This search covers 10 crystals that contain tin. The target band gap is 1.3 eV, with a tolerance of 0.1 eV. One candidate at a time is calculated with HSE06@PBE, using GPAW. The structures used here were not relaxed with the same method. Their relaxation had been done with rVV10.

Before the search, the mean atomic mass is known for all candidates. Here are the values.

\begin{tabular}{lrr}
\hline
candidate & structure & mean atomic mass (u) \\
\hline
Pt3SnSe4S4 & P2/m & 95.67 \\
GeSnTeSe & Pm & 99.48 \\
Sn4NClF4 & Cm & 60.03 \\
CdSnO2 & Cmc2\_1 & 65.78 \\
Pt2Sn2Se5S3 & Pm & 93.22 \\
SnPbO2 & Cm & 89.48 \\
SrSnBr4 & P4/nmm & 87.66 \\
GeSnO2 & P4/nmm & 55.83 \\
SnSe & Cmcm & 98.84 \\
GeSnS2 & Pmc2\_1 & 63.86 \\
\hline
\end{tabular}

For crystals that contain tin, earlier results link mean atomic mass and band gap. When the mean atomic mass is higher, the band gap is mostly smaller. This guides the search.

1. The first crystal tried is Pt2Sn2Se5S3. The result is 0.9 eV.
2. This is below the target. A lower mean atomic mass should help. SrSnBr4 has a mean atomic mass of 87.66 u, and its result is 3.3 eV.
3. A straight line through the last two results puts the target at a mean atomic mass of about 92.29 u. Among the remaining candidates, SnPbO2 comes nearest, at 89.48 u. It gives 2.1 eV.

This search did not find a suitable crystal. For the target of 1.3 eV, the wanted mean atomic mass should lie between 89.48 u and 93.22 u. This range follows from the results so far and from the rule used in the search. No candidate still to be tried falls in it. The closest result in three runs was 0.9 eV, found for Pt2Sn2Se5S3.